Among 10 crystals that contain selenium, the aim is a density of 3.652 g/cm³ within 0.100 g/cm³. Candidates are calculated one after another with r2SCAN in VASP 6.6.1. Below, each candidate appears with its known mean atomic mass.

| candidate | mean atomic mass (u) |
|---|---|
| ZnCd5Se5S (Cm) | 88 |
| Al2GeSe (I-42d) | 51 |
| Cu2Ag2TeSe (P4mm) | 92 |
| Mg2SeS (P3m1) | 40 |
| Zn3CdTeSe2S (Cm) | 78 |
| Ag2HgSiSe3O (Cm) | 87 |
| CsNaSe (half-Heusler) | 78 |
| ZnSe (P6_3mc) | 72 |
| BPSe4 (I-4) | 60 |
| K3SeF (Pm-3m) | 43 |

Earlier results for crystals that contain selenium show that those with a higher mean atomic mass mostly also have a higher density. This guides the choice of candidates.

The search begins with ZnSe, which gives 5.262 g/cm³. For BPSe4, chosen for its lower mean atomic mass of 60 u after a result that was too high, the calculation gives 4.274 g/cm³. Linear estimate from the last two results: a mean atomic mass of about 52 u. Nearest among those left is Al2GeSe with 51 u. Its result is 3.609 g/cm³. Since the result falls within the tolerance of the target, this crystal is the answer and the search ends.